## Looking for a target net spin moment per atom among crystals of three elements

The question here is which of 14 crystals of three elements has a net spin moment per atom of 1.0 μB, within 0.1 μB. We calculate the net spin moment per atom for one candidate at a time with PBEsol in Quantum ESPRESSO.

Here is the mean nearest-neighbour distance of each candidate, taken from earlier calculations.

| candidate | structure | mean nearest-neighbour distance (Å) |
|---|---|---|
| Fe6CoNi5 | P4/mmm | 2.475 |
| Sr4Fe4O11 | Cmmm | 2.018 |
| MnFeGe | P6_3/mmc | 2.381 |
| InFe2Sb | P-6m2 | 2.617 |
| Ti2CrN3 | P-3m1 | 2.069 |
| Nb2CoCu | P4/mmm | 2.652 |
| NaNiO2 | R-3m | 2.059 |
| KCrO2 | C2/m | 2.164 |
| Fe2CoNi | Cmmm | 2.475 |
| CoNiRu2 | P3m1 | 2.492 |
| CuCrO2 | C2/m | 1.872 |
| Ta4Cr2N3 | C2/m | 2.049 |
| VWO5 | Amm2 | 1.868 |
| Mn3Zn4Cr | P4/mmm | 2.555 |

The choice is guided by a trend seen in earlier results for crystals of three elements: the ones with a larger mean nearest-neighbour distance mostly have a larger net spin moment per atom.

First up is Ti2CrN3, with a net spin moment per atom of 0.3 μB. That is too low. The next candidate, MnFeGe, has a larger mean nearest-neighbour distance (2.381 Å) and gives 0.9 μB. This crystal meets the target of 1.0 μB within the tolerance, and the search ends.